We seek the biaxial strain in the (001) plane at which LiBeP (P4/nmm) has a mean nearest-neighbour distance of 2.3312 Å, within 0.0005 Å. The answer comes from PET-OMAD-S calculations in UPET. We can compute results at 0, +0.5, +1 and +1.5 %, and at no other setting.

The first run, at +1.5 %, gives 2.3371 Å.

The current result is too high. Because stretching a crystal usually moves its atoms apart, the search turned to +1 %, which gave 2.3344 Å.

The last two runs define a straight line. It meets the target near +0.41 %. The nearest setting we can use is +0.5 %, which gives 2.3313 Å.

The value falls within the tolerance. The search took three runs in all.

All runs described above are listed here in order.

```
strain (%),mean nearest-neighbour distance (Å)
1.5,2.3371
1,2.3344
0.5,2.3313
```